Let's find, for Cd2TeS (P3m1), the biaxial strain in the (0001) plane at which the mean nearest-neighbour distance is 2.586 Å, allowing 0.001 Å either way. The calculations are done with PBEsol in GPAW. Here the choice is fixed in advance: a run is possible at -0.75, 0, +0.75 and +1.5 % and at no other setting.

Starting with 0 %, the result is 2.592 Å. Here is the reasoning. The value is too high, and stretching a crystal usually moves its atoms apart. Following that, we pick -0.75 % and get 2.586 Å. Close enough to 2.586 Å, and the search ends after two runs.